Which of 15 crystals of space group Cmmm has a longitudinal speed of sound of 5.657 km/s, within 0.090 km/s? The longitudinal speed of sound is calculated with MACE-MPA-0 in MACE, one candidate at a time. For each candidate, the volume per atom is already known from previous calculations:

| candidate | volume per atom (Å³) |
|---|---|
| TaSbO4 | 14.1 |
| GePbO4 | 12.1 |
| Hf3TiB4 | 13.7 |
| Lu2CoRu5B4 | 12.8 |
| TiTaAl2 | 16.3 |
| CsKFe4As4 | 21.0 |
| Hf3TiC4 | 12.1 |
| Hf2GeSnO8 | 11.9 |
| Fe5Pt2Os | 13.3 |
| TaAlCo | 14.3 |
| Ni3IrSi8 | 14.0 |
| GeTeO4 | 12.3 |
| Fe3Co2Ni | 11.7 |
| BaSrHf2O6 | 14.5 |
| FeNiBi2 | 20.4 |

Within crystals of space group Cmmm, the longitudinal speed of sound has mostly been lower where the volume per atom is larger, according to earlier results. This rule, limited to crystals of space group Cmmm, steers the choice of candidates.

The search starts with FeNiBi2, which gives 3.210 km/s. The result falls short, and the next choice is Fe5Pt2Os, whose volume per atom of 13.3 Å³ is smaller. It yields 4.713 km/s. That is too low, so the next candidate has a smaller volume per atom: Fe3Co2Ni, with 11.7 Å³. It gives 6.063 km/s. That is too high, so the next candidate has a larger volume per atom: Lu2CoRu5B4, with 12.8 Å³. It gives 5.611 km/s. With this result the search is complete, and this is the crystal that was looked for.